# The bulk modulus of GaSb (zinc blende) as a function of pressure

This brief looks for the pressure at which GaSb (zinc blende) has a bulk modulus of 61.04 GPa, to within 1.00 GPa. The calculations use PBEsol and are run with VASP. For reference, the available settings are 0, 1, 2, 3 and 4 GPa, and no others.

Starting at 0 GPa, the calculation gives 51.84 GPa.

Since the first run already used the outermost setting and fell short, only one side of the range is left to try. With 1 GPa, the value comes out at 57.11 GPa.

A straight line through the last two runs reaches the target at about 1.7 GPa. The nearest available setting is 2 GPa, which gives 61.35 GPa.

That is close enough to the target of 61.04 GPa, and the search stops here.